This memo describes a search for the share of Sc replaced by Al at which YSc4N5 (Immm) has a band gap of 1.05 eV, within 0.06 eV. Each run is a calculation with mBJ in VASP. The structures used here come from an earlier relaxation with PBEsol. Calculations can be run only at the following settings: 0, 25, 50, 75 and 100 %.

A first run at 25 % gives 1.22 eV. The value is too high, and a single run does not indicate the direction. A second run at 0 % therefore follows, and it gives 0.93 eV. No available setting meets the tolerance. The target of 1.05 eV lies between the results for the neighbouring settings 0 % and 25 %, but neither result is close enough. The nearer one is 0 %, at 0.93 eV. A straight line between the two results reaches 1.05 eV at about 10 %.